The task is to find, among 9 sheets that contain indium, a crystal with a band gap of 0.598 eV give or take 0.040 eV. We work through the candidates one by one, using SCAN in GPAW. Earlier calculations provide the mean nearest-neighbour distance of every candidate, as listed here.

```
candidate  mean nearest-neighbour distance (Å)
InBiSe3                                  2.789
InCuTe2                                  2.776
InBiS3                                   2.664
InTe                                     2.795
InSe                                     2.642
InCuSe2                                  2.603
In2SeS                                   2.583
InBiTe3                                  2.996
InSnBiSe4                                2.846
```

When choosing among sheets that contain indium, it helps that a larger mean nearest-neighbour distance has mostly gone with a smaller band gap in earlier results for such crystals. We let this guide the search.

1. First up is InCuSe2. Its band gap is 1.392 eV.
2. That is too high, so next we take a crystal with a larger mean nearest-neighbour distance: InTe, whose mean nearest-neighbour distance is 2.795 Å. It gives 1.869 eV.
3. The result for InTe moved away from the target, against the rule of thumb, so mean nearest-neighbour distance is not all that matters. The search goes on. We are too high, which points to a crystal with a larger mean nearest-neighbour distance. With 2.996 Å, InBiTe3 fits, and it gives 0.620 eV.

So this crystal is the one we were searching for, and we can stop here.